The question is which of 8 crystals of space group P6/mmm has a volume per atom of 20.0 Å³, within 0.5 Å³. The volume per atom is calculated with MACE-MPA-0 in MACE 0.3.16, one candidate at a time. Each candidate has a known mean atomic mass. These values are listed here.

| candidate | mean atomic mass (u) |
|---|---|
| SrPd5 | 103 |
| TlAs2 | 118 |
| LuIr3B2 | 129 |
| FePb | 132 |
| InNi | 87 |
| In2Tl | 145 |
| TlSb2 | 149 |
| TlBi2 | 207 |

Candidates are chosen with one trend in mind. In earlier results for crystals of space group P6/mmm, those with a higher mean atomic mass mostly show a larger volume per atom.

The search starts with LuIr3B2. The result is 13.3 Å³. This lies below the target. Next is TlSb2, whose mean atomic mass is higher, at 149 u. Its result is 29.8 Å³. The last two results, joined by a straight line, suggest a mean atomic mass of about 137 u. FePb is nearest among those left, at 132 u. It gives 20.3 Å³. This crystal reaches 20.0 Å³ within the tolerance. The search stops here.